A search by minimum direct gap among crystals that contain oxygen

We search 11 crystals that contain oxygen for a minimum direct gap of 2.796 eV, within 0.100 eV. The calculations use N12 in VASP. One candidate is done at a time. The table lists the mean nearest-neighbour distance of each candidate. The values come from earlier calculations.

| candidate | structure | mean nearest-neighbour distance (Å) |
|---|---|---|
| BaO | rock salt | 2.7501 |
| Zr2GeSnO8 | I-4 | 1.9145 |
| Zr2TiGeO8 | I-4 | 1.8548 |
| LiNbO3 | R3c | 1.8969 |
| SrSnO3 | I4/mcm | 2.1533 |
| ZrO2 | I4_1/amd | 2.0553 |
| BeO | rock salt | 1.7974 |
| Bi2SeO2 | I4/mmm | 2.5020 |
| K2O | rutile | 2.6344 |
| ZrO2 | fluorite | 2.1853 |
| SrO | P6_3/mmc | 2.4470 |

For crystals that contain oxygen, a larger mean nearest-neighbour distance mostly goes with a smaller minimum direct gap. We use this to pick the next candidate.

1. Start with ZrO2 (fluorite). Result: 3.910 eV.
2. The result is above the target. So the next pick is SrO, with a larger mean nearest-neighbour distance of 2.4470 Å. It gives 2.755 eV.

The tolerance is met, so this is the crystal we wanted.